This section asks which of 11 crystals of space group P3m1 reaches a density of 5.134 g/cm³, to within 0.200 g/cm³. Candidates are calculated one by one with PBE+D3(BJ) in VASP 6.6.1.

Each candidate's mean atomic mass is already available. The values are given below.

\begin{tabular}{lr}
\hline
candidate & mean atomic mass (u) \\
\hline
Ta2Te3S & 129.5 \\
Sn4Se5S3 & 80.5 \\
As2PBr & 65.2 \\
TaW3SeS7 & 86.3 \\
WMoTe3Se & 123.6 \\
LaAlO3 & 42.8 \\
Mo2TeSe3 & 92.7 \\
VW3Se7S & 98.9 \\
Ga4TeSe3 & 80.4 \\
WSeS & 98.3 \\
Re2Se3S & 106.9 \\
\hline
\end{tabular}

The choice of candidates rests on earlier results for crystals of space group P3m1. In these, the density is mostly higher where the mean atomic mass is higher.

1. The first candidate, Sn4Se5S3, gives 5.778 g/cm³.
2. Since the result lies above the target, a crystal with a lower mean atomic mass is taken next: As2PBr, at 65.2 u, which gives 5.088 g/cm³.

This crystal is therefore the one that was sought.